Out of 11 crystals that contain tungsten, one with a mean nearest-neighbour distance of 2.4085 Å is sought, within 0.0300 Å. Each candidate is calculated in turn with PET-OMat-S+D3(BJ) in UPET 0.3.1.

For each candidate, the mean atomic mass is already available:

```
candidate         mean atomic mass (u)
WMo3Se8 (Imm2)                      92
ZrWMoO8 (P3m1)                      45
WMo2Se3S3 (Cm)                      79
WTeSe (R3m)                        130
W2TeSe3 (P2_1/m)                   122
TiWO5 (C2)                          45
W3MoSe8 (Imm2)                     107
WMoSe4 (Pmmn)                       99
W2TeSe3 (Pmm2)                     122
Sr2NiWO6 (Fm-3m)                    51
WMoTe2S2 (P3m1)                    100
```

Earlier results for crystals that contain tungsten show that those with a higher mean atomic mass mostly have a larger mean nearest-neighbour distance. This guides the choice of the next candidate. The search starts with W2TeSe3 (P2_1/m), which gives 2.5674 Å. The result is above the target. A crystal with a lower mean atomic mass is next, W3MoSe8 at 107 u, and it gives 2.5324 Å. A straight line through the last two results reaches the target at a mean atomic mass near 54 u. Next is Sr2NiWO6, closest at 51 u, which gives 2.1210 Å. By a linear estimate from the last two results, the target lies near a mean atomic mass of 90 u. The closest candidate left is WMo3Se8 (92 u). It gives 2.5274 Å. Joining the last two results by a straight line suggests a mean atomic mass of about 80 u. WMo2Se3S3, at 79 u, is the nearest remaining candidate and gives 2.4392 Å. The search ends without a match. Based on the results so far and the rule that guided the search, the wanted crystal should have a mean atomic mass between 51 u and 79 u. None of the untried candidates falls in that range. The closest result was that of WMo2Se3S3, at 2.4392 Å.